Which of 15 oxygen vacancies in crystals that contain oxygen has a defect formation energy of 6.21 eV, within 0.10 eV? We answer this by calculating the defect formation energy with PBEsol in Quantum ESPRESSO 7.5, one candidate after the other.

Earlier calculations have already provided the maximum shift of a host atom of these candidates. They are listed here.

```
candidate   crystal structure                                               defect  max. shift of a host atom (Å)
CaCuO2                 P4/mmm                          O vacancy, cell of 31 atoms                           0.13
Sr2TiNbO6              P4/mmm  O vacancy (next to 1 Nb and 1 Ti), cell of 29 atoms                           0.17
MgGa2O4                  Imma  O vacancy (next to 3 Ga and 1 Mg), cell of 27 atoms                           0.26
NaLiTaNbO6                 C2            O vacancy (site 1 of 3), cell of 29 atoms                           0.22
Ca6SeSO4                P-3m1            O vacancy (site 2 of 2), cell of 35 atoms                           0.10
TiRuO4                P-42_1m  O vacancy (next to 1 Ru and 2 Ti), cell of 23 atoms                           0.33
LaIO                   P4/nmm                          O vacancy, cell of 23 atoms                           0.07
ZrTi2GeO8                  Cm            O vacancy (site 3 of 8), cell of 35 atoms                           0.19
Zr3HfO8                  Amm2            O vacancy (site 5 of 6), cell of 23 atoms                           0.08
LaYHf2O7                 Imma            O vacancy (site 3 of 4), cell of 43 atoms                           0.23
GaInCu2O4               P-3m1  O vacancy (next to 1 Cu and 3 Ga), cell of 31 atoms                           0.44
MgSiO3                   C2/m  O vacancy (next to 1 Mg and 2 Si), cell of 29 atoms                           0.11
Ba2HfTiO6                Amm2           O vacancy (next to 1 Ti), cell of 29 atoms                           0.33
YAuO2                P6_3/mmc                          O vacancy, cell of 31 atoms                           0.69
ZrHf3O8                  Amm2            O vacancy (site 3 of 6), cell of 23 atoms                           0.11
```

In earlier results for oxygen vacancies in crystals that contain oxygen, the defect formation energy has mostly been lower where the maximum shift of a host atom is larger, so the maximum shift of a host atom serves as a guide for picking candidates.

The search begins with the O vacancy in YAuO2, whose defect formation energy is 3.77 eV. The target lies above this result, so the search continues with the O vacancy in Ba2HfTiO6, which has a smaller maximum shift of a host atom of 0.33 Å. It yields 5.71 eV. From a straight line through the last two points, the target should lie near a maximum shift of a host atom of 0.24 Å. Among the remaining candidates, the O vacancy in LaYHf2O7 (0.23 Å) is closest, and it yields 5.65 eV. The result for the O vacancy in LaYHf2O7 moved away from the target, against the rule of thumb, so the maximum shift of a host atom is not all that counts. The search goes on. Since the value is too low, we pick the O vacancy in CaCuO2, whose maximum shift of a host atom is smaller at 0.13 Å. The calculation gives 2.52 eV. Here the rule of thumb fails: the result for the O vacancy in CaCuO2 lies further from the target. The maximum shift of a host atom is only part of the picture, and the search continues. Since the value is too low, we pick the O vacancy in Zr3HfO8, whose maximum shift of a host atom is smaller at 0.08 Å. The calculation gives 6.21 eV. This is the crystal the search was looking for.